## Determination of the pressure at which Al2Ga (I4/mmm) attains a given mean nearest-neighbour distance

Calculations with MS2 in GPAW are used to determine the pressure at which the mean nearest-neighbour distance of Al2Ga (I4/mmm) equals 2.7555 Å, within 0.0040 Å. It is assumed that runs are possible at 0, 2.5, 5 and 7.5 GPa and at no other settings.

The search is begun at 2.5 GPa, where 2.8051 Å is found. It is known that pressure usually brings the atoms closer together. With the current value too high, the setting is therefore moved to 5 GPa, and 2.7770 Å is obtained. The linear estimate from the last two runs is about 6.9 GPa. Since 7.5 GPa is the nearest available setting, it is chosen, and it gives 2.7532 Å. At 7.5 GPa, a value of 2.7532 Å is found, which meets the target. The search is therefore complete.